For CaHfSO2 (P4/mmm), we search for the pressure that gives a mean nearest-neighbour distance of 2.2998 Å within 0.0030 Å. The runs use SevenNet-l3i5 in SevenNet 0.13.0. Calculations are available only at 0, 3, 6 and 9 GPa.

The search begins at 0 GPa, with a result of 2.3179 Å.

Because pressure usually brings the atoms closer together, a result that is too high points to 3 GPa. That setting gives 2.2995 Å.

This is within the tolerance of the target, so the search stops.